This entry seeks, among 10 crystals that contain lithium, one with a formation energy of −1.301 eV/atom, within 0.050 eV/atom. The formation energy is calculated for one candidate at a time with MACE-MPA-0 in MACE 0.3.16. The table lists the mean nearest-neighbour distance for each candidate, known from earlier calculations.

```
candidate    structure  mean nearest-neighbour distance (Å)
Li4GeO4            P-1                               1.8733
SrLi4Se2I2      P4/mmm                               2.7254
Na3Li3Sb2         P3m1                               2.9394
LiInO             C2/m                               2.0008
Li8Se3O          Pm-3m                               2.3445
LiTi4CuAg2        P4mm                               2.7483
LiAlSi          P4/nmm                               2.5596
Li2ScInS4       P222_1                               2.4697
Ca3Li3SbAsP        P-6                               2.8516
LiGaS2           I-42d                               2.3451
```

Within crystals that contain lithium, earlier results link a larger mean nearest-neighbour distance to a higher formation energy in most cases, which guides the choice of candidates.

The first candidate is Na3Li3Sb2, with a formation energy of −0.469 eV/atom. Too high a value calls for a smaller mean nearest-neighbour distance. The candidate Li2ScInS4, with 2.4697 Å, is calculated next and gives −1.276 eV/atom. Here the crystal that was looked for is found, and no further candidates are needed.